Let's find which biaxial strain in the (11-20) plane brings the in-plane stress of Ag2Au3Pd4Sn3 (P-3m1) to -2.724 GPa, within 0.400 GPa. The calculations use PET-OMat-S in UPET 0.3.1. Runs exist for -2.4, -1.2, +1.2 and +2.4 %. Those are the only settings we can pick from.

So first we try -2.4 %. That gives -3.619 GPa. The current value is too low. It is known that more stretching needs more tensile stress. Following that, the next setting is +1.2 %, with a result of 1.343 GPa.

A straight line through the last two results hits the target at roughly -1.8 %. The nearest setting to that is -1.2 %, which gives -1.620 GPa. Here we run out of settings. The target, -2.724 GPa, falls between the results for -2.4 % and -1.2 %, which sit next to each other in the list, yet both miss the tolerance. The nearest is -2.4 % with -3.619 GPa, and a linear estimate between them puts the target at roughly -1.9 %.